# Finding the biaxial strain in the (100) plane at which ReMoO6 (Cmmm) reaches the wanted mean nearest-neighbour distance

We want to know at which biaxial strain in the (100) plane the mean nearest-neighbour distance of ReMoO6 (Cmmm) comes to 1.8763 Å, give or take 0.0010 Å. The calculations were done with PET-MAD-S 1.6 in UPET 0.3.1. I should say that runs are possible at -1.5, -0.75, 0, +0.75 and +1.5 % and at nothing in between.

At 0 %, the first calculation gave 1.8706 Å. Up to now the value is too low. It is known that stretching a crystal usually moves its atoms apart. Following that, the search moves on to +0.75 %, where the result is 1.8760 Å. This result is close enough to 1.8763 Å, so no further runs are needed. The search took two runs in total.